## Which of the crystals that contain tellurium has the band gap we want?

Among 10 crystals that contain tellurium, the aim is one with a band gap of 1.084 eV, give or take 0.040 eV. The band gap is calculated with LDA in SIESTA for one candidate after another. Previous calculations supply the formation energy for all of the candidates, collected here.

```
candidate   structure  formation energy (eV/atom)
Zn5Te4Se          R3m                     -0.2985
GaCuTeSe        P-3m1                      0.0237
MoTeSe         P6_3mc                     -0.4351
Zn4TeSe2S          Cm                     -0.5478
MgMnTeSe         Pmm2                     -0.4022
Mo2Te3Se        P-6m2                     -0.3569
InSb3Te6           Cm                     -0.1623
Ge4Te3Se         C2/m                     -0.1510
LiTeH          Pmc2_1                     -0.4721
Rb2Zn3TeN2     P6/mmm                     -0.3014
```

A useful pattern holds for crystals that contain tellurium in earlier results: a higher formation energy mostly comes with a smaller band gap.

1. Starting with Rb2Zn3TeN2, the calculation gives 0.834 eV.
2. Below the target, then. Next in line is MgMnTeSe, chosen for its lower formation energy of -0.4022 eV/atom, and it gives 0.358 eV.
3. Against expectation, MgMnTeSe lands further from the target. Clearly formation energy alone does not decide the outcome, and the search continues. To bring the value up, a crystal with a lower formation energy is chosen: Zn4TeSe2S, at -0.5478 eV/atom. It gives 1.079 eV.

This is the crystal the search was looking for, found after three runs.